**Search for the biaxial strain in the (001) plane at which Ba2TiPbO6 (Fm-3m) reaches a given volume per atom**

For Ba2TiPbO6 (Fm-3m), the biaxial strain in the (001) plane is varied until the volume per atom comes to 13.916 Å³ within 0.040 Å³. Runs use Quantum ESPRESSO 7.5 with PBEsol. The available settings are -3.6, -2.4, -1.2 and 0 %. Runs at other settings are not possible.

A first run at 0 % yields 13.993 Å³.

The current value is too high. Since stretching a crystal usually gives it more volume, the next run uses -1.2 %, which gives 13.776 Å³.

The search ends without a match: the results for -1.2 % and 0 %, adjacent settings, lie on either side of 13.916 Å³, yet both miss the tolerance. 0 % comes closest, giving 13.993 Å³. Interpolating linearly between them gives about -0.4 %.